# Pressure as a means to set the lattice parameter a of ZnCu2SnO4 (P4mm)

This search seeks the pressure at which the lattice parameter a of ZnCu2SnO4 (P4mm) equals 3.822 Å within 0.002 Å, computed with rev-vdW-DF2 in VASP. Calculations are available only at 0, 1.5, 3, 4.5 and 6 GPa.

A first calculation at 1.5 GPa yields 3.841 Å.

The current value is too high, and pressure usually shortens the lattice parameters. The search therefore moves to 3 GPa, with 3.830 Å.

From a straight line through the last two points, the target lies near 4.1 GPa. The run at 4.5 GPa, closest to it, yields 3.821 Å.

With this result within tolerance, the search for 3.822 Å ends.